Calculations with LDA (VWN) in FLEUR are used to find at which pressure the minimum direct gap of GaN (wurtzite) comes to 2.265 eV, within 0.020 eV. The geometries used here come from a prior PBEsol relaxation. Runs are possible only at 0, 4, 8 and 12 GPa.

The search begins at 0 GPa, which gives 1.953 eV.
The first run used a setting at one end of the range. Its result was too low. Only settings on one side remain, so the next run uses 4 GPa. It gives 2.089 eV.
From a straight line through the last two points, the target lies at about 9.2 GPa. The run at 8 GPa gives 2.216 eV.
The direction was right, the step too short. We continue to 12 GPa and get 2.332 eV.
The results for 8 GPa and 12 GPa lie on either side of 2.265 eV. The two settings are neighbours, and both results miss the tolerance. 8 GPa is the closest, with 2.216 eV. A straight line between the results reaches the target at roughly 9.7 GPa.